At which thickness of a film with (100) faces does the ionisation energy of AgInTe2 (P-42_1m) reach 5.069 eV, within 0.008 eV? This is determined by calculations with PBEsol in GPAW 26.7.0. Prior to these calculations, all structures were relaxed with PBE. No settings other than 3.7, 7.3, 11 and 14.7 Å were considered in the calculations.

A first run is made at 3.7 Å. It gives 4.944 eV.

The extreme setting used first gave too low a value. Consequently, only the settings on one side were left to be tried, and the run with 11 Å followed, yielding 5.064 eV.

The target 5.069 eV is thereby reached within the tolerance, and no further runs were made.